### Finding the biaxial strain in its plane that gives GeSe (single layer) a target ionisation energy

The target is an ionisation energy of 4.72 eV for GeSe (single layer), within 0.04 eV. We calculate with PBE in PySCF to locate the biaxial strain in its plane that gives it. The structures come from a prior relaxation with PBEsol. Runs are available at -1.5, 0, +1.5 and +3 % and at no other setting.

Our first run uses 0 % and returns 4.48 eV. This is too low, and one run does not show which way to go, so we try +1.5 % next. It gives 4.72 eV. That meets the target of 4.72 eV within the tolerance, and the search stops after two runs.